This section follows a search for the biaxial strain in the (111) plane at which the minimum direct gap of Li2O (antifluorite) equals 7.58 eV within 0.02 eV, using G0W0@PBE in VASP. The geometries entering these calculations come from an earlier relaxation with PBEsol. We cannot choose the setting freely, because runs are possible only at -1.6, -0.8, 0, +0.8 and +1.6 %.

At -0.8 %, the starting point, the result is 7.93 eV. Too high, then. To learn which way to go, a second run is made at 0 %, and it gives 7.85 eV. The change was in the right direction, yet too small. Going further, to +1.6 %, gives 7.59 eV. With this value inside the tolerance, the search is complete after three runs.